At which strain along [1-100] under uniaxial stress does the mean nearest-neighbour distance of Zn6Te5Se (P3m1) reach 2.538 Å, within 0.001 Å? I answered this with PET-OMAD-S+D3(BJ) calculations in UPET. I have -2, -1, 0, +1 and +2 % to choose from when setting up runs, and nothing in between.

First run: 0 %, result 2.550 Å. The result so far is too high. Since stretching a crystal usually moves its atoms apart, I moved to -1 %, which gives 2.544 Å. Drawing a straight line through the last two results puts the target near -2.0 %. So next is -2 %, giving 2.538 Å. This meets the target of 2.538 Å within the tolerance, and I stopped after three runs.

I have put every run from the steps above into the following table, in the order they were made.

| strain (%) | mean nearest-neighbour distance (Å) |
|---|---|
| 0 | 2.550 |
| -1 | 2.544 |
| -2 | 2.538 |